Target maximum atomic spin moment among films that contain copper

Among 10 films that contain copper, we look for one with a maximum atomic spin moment of 1.4 μB within 0.1 μB. The maximum atomic spin moment is calculated for one candidate at a time with PBEsol in VASP.

We list the mean nearest-neighbour distance of the candidates in the table below. The values are taken from earlier calculations.

```
candidate	crystal structure	film	mean nearest-neighbour distance (Å)
CoCu3Ag(010)	Imm2	5.4 Å	2.50
MgFeCuMo(110)	P4mm	3.7 Å	2.48
Cu3SeO2(101)	–	8 Å, Se at the surface	1.97
CoCu5(001)	P2/m	6.2 Å	2.47
NiCu2(110)	–	8 Å, Ni at the surface	2.40
MnAl2Cu(110)	P4/mmm	7.9 Å	2.53
Cu3SO2(101)	–	8 Å, S at the surface	1.94
CoNi2Cu2(110)	I4/mmm	5.3 Å	2.42
Mn2Cu3(100)	C2/m	11.0 Å	2.51
Ni2Cu2Ru(001)	C2/m	4.1 Å	2.43
```

For films that contain copper, earlier results link the mean nearest-neighbour distance to the maximum atomic spin moment. Those with a larger mean nearest-neighbour distance mostly have a larger maximum atomic spin moment. The search makes use of this trend. The first candidate is MgFeCuMo(110), with a maximum atomic spin moment of 2.6 μB. This result is too high, so the next candidate should have a smaller mean nearest-neighbour distance. It is NiCu2(110), with a mean nearest-neighbour distance of 2.40 Å, and gives 0.3 μB. From a straight line through the last two results, the target lies at a mean nearest-neighbour distance of about 2.44 Å. The next candidate is Ni2Cu2Ru(001), with 2.43 Å. Its result is 0.7 μB. The value lies below the target. The next choice is CoCu5(001), with a larger mean nearest-neighbour distance of 2.47 Å. It gives 1.4 μB. The crystal therefore meets the target. No further candidates were examined.